This section determines, by calculation with LDA in VASP 6.6.1, the biaxial strain in the (10-10) plane that gives Ge4SnSe3S2 (R3m) a volume per atom of 21.72 Å³ to within 0.03 Å³. At settings other than -1, 0, +1 and +2 %, no runs could be done.

The first run, at −1 %, gives 21.15 Å³.

It is known that stretching a crystal usually gives it more volume. With the current value too low, the search therefore moves to +1 %, where the result is 21.46 Å³.

A linear estimate from the last two results places the target near +2.7 %. The run is made at +2 %, the closest available setting, and yields 21.73 Å³.

Since this value satisfies the tolerance, the search terminates after three runs.